We seek the thickness of a film with (11-20) faces at which MgZnSeS (P3m1) has a band gap of 2.58 eV, within 0.03 eV. The answer comes from PBE+U calculations in VASP 6.6.1. A separate relaxation with PBE gave the crystal structures used here. The available settings are 4.1, 6.1, 8.1 and 10.1 Å. No others can be used.

The first run, at 6.1 Å, gives 2.76 eV. This is too high. One run does not show which way to go. So a second run is made at 4.1 Å. It gives 3.15 eV. The last step went the wrong way. So the next run is at 8.1 Å, on the other side. It gives 2.70 eV. The direction was right, the step too short. A run at 10.1 Å goes further and gives 2.57 eV. The value falls within the tolerance. The search took four runs in all.